## Which of the crystals that contain magnesium has the bulk modulus we are after?

In this exercise, we search 12 crystals that contain magnesium for one with a bulk modulus of 64.78 GPa, to within 1.00 GPa. Each candidate is calculated separately with PET-OMAD-S+D3(BJ) in UPET. For each candidate, the volume per atom is known from earlier calculations, as shown in the table.

```
candidate    structure  volume per atom (Å³)
Mg5Te2Se2S        Imm2                  27.0
Mg3ZnCd4S8          Pm                  22.5
MgZnSi2S6           P1                  20.1
Mg2AlAgS4        I-42m                  21.0
Mg3Cd5S8            Pm                  23.2
MgZn2CdS4           Pm                  20.7
MgZn5Se6          Pmm2                  22.2
Mg4CdS5          I-4m2                  22.3
Mg4AsBr4Cl         P-6                  26.3
MgZn2CdSe4          Pm                  23.9
Mg2Cd2Te3Se       Fmm2                  30.8
Mg2SeS           P-4m2                  23.5
```

To choose the next candidate, we use a trend seen in earlier results for crystals that contain magnesium: those with a larger volume per atom mostly have a lower bulk modulus.

Starting with Mg2AlAgS4, we get a bulk modulus of 67.36 GPa. Too high. Next is MgZn5Se6, whose volume per atom is larger, at 22.2 Å³. Its result is 64.14 GPa. We are within the tolerance now, so the search stops here with this crystal after two runs.